**Searching crystals that contain hafnium for a given band gap**

The question is which of these 8 crystals that contain hafnium has a band gap of 0.972 eV, within 0.070 eV. The band gap is calculated with HSE06 in VASP, one candidate at a time. Before these calculations, the structures had been relaxed with PBE+D3(BJ).

Here is the mean atomic mass for all candidates, which was known beforehand.

```
candidate	mean atomic mass (u)
HfSnSe4 (P-3m1)	102.18
HfSnO4 (P-3m1)	60.20
Hf2TiS6 (P-3m1)	66.36
HfTe5 (Cmcm)	136.08
ZrHfS4 (C2/m)	66.33
HfSnS4 (P-3m1)	70.91
Zr2HfTiS8 (Amm2)	55.44
HfSnTe4 (P-3m1)	134.60
```

Earlier results for crystals that contain hafnium show that those with a higher mean atomic mass mostly have a smaller band gap. That guides the choice of the next candidate. First up is Zr2HfTiS8. Its band gap comes out at 1.671 eV. Too high. The next candidate is Hf2TiS6, whose mean atomic mass is higher at 66.36 u, and it gives 1.011 eV. That result is within the tolerance of the target, so this is the crystal the search was after.